At which pressure does the lattice parameter a of WSe2 (P6_3/mmc) reach 3.245 Å, within 0.001 Å? We answer this with LDA calculations in VASP. The accessible settings are restricted to 0, 0.5, 1, 1.5 and 2 GPa.

The run at 1 GPa returns 3.247 Å. Because pressure usually shortens the lattice parameters, a value that is too high points to 2 GPa. It gives 3.237 Å. Since the results at 1 GPa and 2 GPa enclose the target, we calculate at 1.5 GPa and obtain 3.242 Å. The search ends without a match. The target of 3.245 Å falls between the results for 1 GPa and 1.5 GPa, adjacent settings, yet neither is within tolerance. The nearest is 1 GPa (3.247 Å). Interpolating linearly, the target would be reached at about 1.20 GPa.